The task is to determine the strain along [001] under uniaxial stress that brings the density of Sc2AlN3 (I4/mmm) to 4.174 g/cm³ within 0.005 g/cm³. All runs use PBEsol in VASP. The set of permitted settings is 0, +1.5, +3 and +4.5 %. Runs outside this set are not possible.

Starting at 0 %, the calculation gives 4.237 g/cm³. Value so far: too high. Known behaviour: stretching a crystal usually lowers its density. Next setting: +1.5 %, result 4.205 g/cm³. The last two runs, joined by a straight line, give an estimate of about +3.0 %. The next run is at +3 %, the nearest setting available, and gives 4.171 g/cm³. This satisfies the tolerance, so no further runs are needed. Total: three runs.